**Strain along [001] under uniaxial stress required for a chosen density in In7Pd3 (Im-3m)**

The aim is to find the strain along [001] under uniaxial stress at which In7Pd3 (Im-3m) has a density of 8.614 g/cm³ to within 0.007 g/cm³, using r2SCAN in VASP. We can carry out calculations at -1.2, 0, +1.2 and +2.4 %, and at no other settings.

Starting at -1.2 %, we obtain 8.701 g/cm³.

At this stage the value is too high. Given that stretching a crystal usually lowers its density, the next setting is +1.2 %, at 8.610 g/cm³. That meets the tolerance, and the search finishes after two runs.